For CoNiAs2 (Pmma), I searched for the share of As replaced by P that gives a lattice parameter c of 6.0681 Å within 0.0200 Å, using PBEsol in VASP 6.6.1. The setting can only take the values 0, 25, 50, 75 and 100 %.

First run, at 50 %: 5.9752 Å. Below the target, and one run cannot tell which way to move. At 0 %: 6.1591 Å. A straight-line estimate through the last two runs gives about 25 %. Running the nearest setting, 25 %, yields 6.0646 Å. That is close enough to 6.0681 Å to be within the tolerance, so no further runs are needed.